We look for the share of In replaced by Al that brings the Young's modulus of In6SbAs4P (Cm) to 81.02 GPa, with a tolerance of 1.00 GPa. The calculations use PBEsol as implemented in the unnamed code. We can run calculations at 0, 33.3, 50, 83.3 and 100 %, and at no other settings.

The first run, at 100 %, gives 94.55 GPa. Next came 50 %, which gave 80.32 GPa. It was chosen because the first run, made at the outermost setting, had produced a value that was too high, leaving only the settings on one side. This is close enough to the target of 81.02 GPa, within the tolerance, and the search ends after two runs.